We determine, through calculations with PBE+D3(BJ) in VASP 6.6.1, the pressure at which the mean nearest-neighbour distance of S (P3_221) equals 2.0867 Å within 0.0005 Å. Only the settings 0, 1.5, 3 and 4.5 GPa were available for the calculations, and any answer must be drawn from them.

The first run, at 0 GPa, gives 2.0770 Å. With the first run at a limit of the range and its value too low, the search could move in one direction only. It turned next to 1.5 GPa, and the result was 2.0803 Å. Drawing a straight line through the last two results places the target near 4.4 GPa. The run at 4.5 GPa, the nearest possible setting, gives 2.0866 Å. This lies within the tolerance, so the search ends here.

The following table summarizes each of the runs described above, listed in the order they were made.

```
pressure (GPa)  mean nearest-neighbour distance (Å)
0                                            2.0770
1.5                                          2.0803
4.5                                          2.0866
```